## Finding a crystal with a set bulk modulus among crystals that contain indium

Which of 9 crystals that contain indium reaches a bulk modulus of 47.06 GPa? A deviation of up to 1.00 GPa is accepted. The candidates are calculated one after the other, using optB88-vdW in CP2K 2026.2.

The following table gives the volume per atom of the candidates. These values come from earlier calculations.

| candidate | volume per atom (Å³) |
|---|---|
| AlInAsP (P3m1) | 25.00 |
| InSe (P-6m2) | 30.82 |
| GaInAsN (P3m1) | 20.06 |
| InSnPBr (R3m) | 28.37 |
| LiInSi (half-Heusler) | 20.87 |
| GaInSe2 (P-6m2) | 28.29 |
| InAlN2 (P3m1) | 13.34 |
| YIn (CsCl type) | 26.57 |
| YIn3 (Cu3Au type) | 25.25 |

Earlier results cover crystals that contain indium. Within this group, the bulk modulus is mostly lower when the volume per atom is larger. This trend guides the next choice.

Run 1: GaInAsN. Result: 66.15 GPa.

Too high. The next pick is LiInSi, whose volume per atom is larger, at 20.87 Å³. It gives 47.62 GPa.

This crystal is the one sought. The search ends after two runs.